Goal: among 13 crystals that contain zinc, find one whose mean nearest-neighbour distance is 2.239 Å within 0.020 Å. Calculations use r2SCAN in VASP, one crystal at a time.

For all candidates, the mean atomic mass is known in advance:

```json
[
  {"candidate": "ZnNiCu2 (P4/mmm)", "mean atomic mass (u)": 63},
  {"candidate": "ZnIn4As4S (R3m)", "mean atomic mass (u)": 86},
  {"candidate": "ZnCu2GeS4 (Aem2)", "mean atomic mass (u)": 49},
  {"candidate": "ZnIn2SnSb4 (I-42m)", "mean atomic mass (u)": 113},
  {"candidate": "Zn2Cd3Se5 (R3m)", "mean atomic mass (u)": 86},
  {"candidate": "Zn3BeS4 (R3m)", "mean atomic mass (u)": 42},
  {"candidate": "Zn3Sn (I4/mmm)", "mean atomic mass (u)": 79},
  {"candidate": "MgZn2S3 (R3m)", "mean atomic mass (u)": 42},
  {"candidate": "Mg3Zn3TeSe3S2 (Pm)", "mean atomic mass (u)": 58},
  {"candidate": "VZnAsO6 (Cm)", "mean atomic mass (u)": 32},
  {"candidate": "Zn2BeSe2S (Imm2)", "mean atomic mass (u)": 55},
  {"candidate": "ZnCu2Pd (Heusler)", "mean atomic mass (u)": 75},
  {"candidate": "ZnCd2HgSe4 (P3m1)", "mean atomic mass (u)": 101}
]
```

In crystals that contain zinc, a larger mean nearest-neighbour distance mostly goes with a higher mean atomic mass, according to earlier results. This guides the search.

1. First candidate: ZnCu2Pd, with 2.559 Å.
2. Above target. ZnCu2GeS4 has a lower mean atomic mass, 49 u, and gives 2.265 Å.
3. This is too high, so we pick a crystal with a lower mean atomic mass: Zn3BeS4, at 42 u. It gives 2.245 Å.

That matches 2.239 Å. The search ends after three runs.